**Which of the crystals of space group Pm that contain arsenic has the wanted density**

Which of 8 crystals of space group Pm that contain arsenic has a density of 4.97 g/cm³, within 0.05 g/cm³? We calculate the density one candidate at a time with PET-MAD-S 1.6 in UPET.

Each candidate comes with a known mean atomic mass, listed below.

```
candidate   mean atomic mass (u)
GaSbAsP                       74
In6Sb3As2P                   103
Al4SbAs2P                     51
In4SbAs2P                     95
Ga6Sb3AsP2                    77
GaAl3As4                      56
AlGa2InAs4                    73
Ga4SbAs2P                     73
```

Among crystals of space group Pm that contain arsenic, a higher mean atomic mass mostly goes with a higher density, according to earlier results. This guides our choice of candidates.

The search begins with Ga6Sb3AsP2 and obtains 5.13 g/cm³. The value lies above the target, so the next candidate has a lower mean atomic mass: AlGa2InAs4 at 73 u, giving 4.98 g/cm³. The result satisfies the target 4.97 g/cm³, so the search ends here. It takes two runs.